We ask at which biaxial strain in the (0001) plane the strain normal to the plane of AlBSb2 (R3m) reaches -0.39 %, within 0.04 %, and answer with PBE calculations in the unnamed code. Runs are available at -1, -0.5, +0.5 and +1 % and at no other setting.

The search begins at +0.5 %, which gives -0.20 %. The value so far is too high. Since a crystal that is stretched in a plane usually gets thinner across it, the search moves to +1 %, which gives -0.40 %. That meets the target of -0.39 % within the tolerance, and the search stops after two runs. Between the runs, the value would reach exactly -0.39 % at about +0.975 %.